The aim here is to find the biaxial strain in the (110) plane at which BaSrTi2O6 (Fm-3m) has a density of 5.44 g/cm³, within 0.01 g/cm³. The calculations use PET-OMat-S+D3(BJ) in UPET. The available runs cover 0, +0.5, +1 and +1.5 %, and nothing in between or beyond.

Starting at 0 %, we get 5.56 g/cm³. So far the result is too high. We know that stretching a crystal usually lowers its density, so the search moves to +0.5 %. That run gives 5.52 g/cm³. A straight line through the last two runs reaches the target at about +1.50 %. The nearest available setting is +1.5 %, which gives 5.44 g/cm³. That is within the tolerance, so the search stops here.